The question is at which pressure the volume per atom of TaPtGe (P4/nmm) reaches 17.1 Å³, within 0.1 Å³. I answered it with PBE calculations in Quantum ESPRESSO 7.5. The settings available are 0, 2, 4 and 6 GPa. No other values can be run.

The run at 0 GPa is the starting point, and it yields 17.4 Å³.

The value so far is too high. Since pressure lowers the volume per atom, the next setting to try is 2 GPa, and that gives 17.1 Å³. So 2 GPa does it, with 17.1 Å³. That took two runs in total.